**Searching among crystals that contain phosphorus for a crystal with a chosen volume per atom**

This workflow searches 12 crystals that contain phosphorus for one whose volume per atom equals 21.14 Å³ to within 0.40 Å³, calculating candidates one after another with PBE in the unnamed code.

The following table lists the known mean atomic mass of each candidate.

\begin{tabular}{lrr}
\hline
candidate & structure & mean atomic mass (u) \\
\hline
InP & Cmmm & 72.9 \\
Si3P & Cu3Au type & 28.8 \\
Si3P4 & Fd-3m & 29.7 \\
BP & Pbcn & 20.9 \\
IrP & rock salt & 111.6 \\
Ga6In3BP10 & P1 & 54.2 \\
Al3P5 & Pm-3m & 29.5 \\
AlInAsP3 & P4/mmm & 51.6 \\
Sn5P2S2 & P6/mmm & 80.0 \\
B5P & P3m1 & 14.2 \\
AlP2 & I4/mmm & 29.6 \\
TiP & zinc blende & 39.4 \\
\hline
\end{tabular}

For crystals that contain phosphorus, a higher mean atomic mass has mostly been found together with a larger volume per atom in earlier results. The search uses this to decide which candidate to calculate next. Starting the search, B5P is calculated first and gives 9.93 Å³. With the last result too low, Sn5P2S2 is chosen next for its higher mean atomic mass of 80.0 u. Its calculation gives 23.62 Å³. Drawing a straight line through the two most recent results places the target near a mean atomic mass of 68.1 u. The nearest remaining crystal is InP, at 72.9 u, which yields 24.84 Å³. For InP the value moved away from the target, which the rule of thumb did not predict. The mean atomic mass therefore does not decide the outcome alone, and the search continues. Since the result lies above the target, a crystal with a lower mean atomic mass is taken next: AlInAsP3, at 51.6 u, which gives 23.48 Å³. Following a straight line through the previous two results, the target should lie at a mean atomic mass near 15.0 u. Of the crystals not yet calculated, BP (20.9 u) is closest, giving 13.80 Å³. From the last two points, a linear estimate suggests a mean atomic mass of roughly 44.2 u. The candidate nearest to this is TiP, with 39.4 u, and its result is 21.41 Å³. With this value the crystal meets the requirement, and no further candidates need to be calculated.